Which of 13 films that contain selenium has a work function of 5.348 eV, within 0.050 eV? The work function is calculated with PBEsol in VASP 6.6.1, one candidate at a time. Table of mean nearest-neighbour distances for the candidates, taken from earlier calculations:

```
candidate        crystal structure                     film  mean nearest-neighbour distance (Å)
Co3Se4(001)                   C2/m                    5.3 Å                                2.183
TaSeN(001)                  P2_1/c                    8.4 Å                                2.143
Pt3TeSe4S(010)                  Cm                    5.7 Å                                2.417
TlAuSe2(100)                 I-4m2                    9.2 Å                                2.633
PtTeSe(010)                 P2_1/m                    3.9 Å                                2.452
Ni4Te3Se(10-10)                  –  14 Å, Se at the surface                                2.553
Pd4Se(001)                 P-42_1c                    8.5 Å                                2.445
NiTeSe(11-20)                 P3m1                    5.5 Å                                2.358
Ni3TeSe2(11-20)                  –  10 Å, Te at the surface                                2.347
Cu2SeBr(11-20)                 R3m                    5.8 Å                                2.332
MgCuSe2(100)                Pmn2_1                    6.0 Å                                2.380
Cu2GeSe3(100)                 Imm2                    6.0 Å                                2.347
Bi4Te2Se(11-20)               R-3m                    8.8 Å                                2.907
```

For films that contain selenium, a larger mean nearest-neighbour distance has mostly gone with a smaller work function in earlier results. This guides the choice here.

First candidate: MgCuSe2(100), work function 5.443 eV. The value is too high, so the next pick has a larger mean nearest-neighbour distance. Pt3TeSe4S(010), with 2.417 Å, gives 5.367 eV. This crystal meets the target of 5.348 eV. Search ended after two runs.